Crystals that contain selenium: looking for a chosen mean nearest-neighbour distance

This search covers 12 crystals that contain selenium. The goal is a mean nearest-neighbour distance of 2.650 Å within 0.010 Å, and we calculate candidates one at a time using PBE+D3(BJ) in SIESTA. For every candidate, the mean atomic mass is known in advance. Here they are:

```
candidate	structure	mean atomic mass (u)
Hg6Te4SeS	C222	152.08
Mg2ZnHgTe3Se	Pm	97.04
CdHg4Se5	I-4m2	130.96
SrLa4HgSe8	I-4	105.40
MgZnCd2Se4	Pm	78.80
Mg2Zn3SnSe3S3	P31m	58.05
ZnGa2Se4	I-4	74.39
Ge2SnSe3S3	P31m	66.34
Zn3CdSe4	P-43m	78.05
MgZn3Se2S2	P3m1	55.31
In4Se3S	P-6m2	91.03
LiAgSe	P4/nmm	64.59
```

For crystals that contain selenium, earlier calculations suggest that the mean atomic mass and the mean nearest-neighbour distance tend to rise together: a higher mean atomic mass mostly means a larger mean nearest-neighbour distance. That guides which candidate to try. To start, we calculate MgZn3Se2S2 and get 2.390 Å. That is too low, so a crystal with a higher mean atomic mass is next: SrLa4HgSe8, whose mean atomic mass is 105.40 u. It gives 2.968 Å. Drawing a straight line through the last two points, the target should sit at a mean atomic mass near 77.84 u. The closest remaining candidate is Zn3CdSe4 at 78.05 u, which gives 2.479 Å. From a straight line through the last two results, the target lies at a mean atomic mass of about 87.61 u. The best match left is In4Se3S, with 91.03 u, and it gives 2.650 Å. This is the crystal we were looking for, so the search stops here.